The question here is what share of Re replaced by Ru brings the mean nearest-neighbour distance of Re (hcp) to 2.6679 Å, to within 0.0020 Å. Calculations with PBE in GPAW 26.7.0 answer it. The runs are limited to the following settings: 0, 16.7, 66.7, 83.3 and 100 %.

Starting at 0 % gives 2.7523 Å. The value from the first run is too high, and that run used the end setting of the range. So the only settings worth trying are on the opposite side. With 66.7 % the result is 2.6731 Å.

Right direction, not far enough yet. Going on to 83.3 % gives 2.6674 Å. That is within the tolerance, so the search stops here.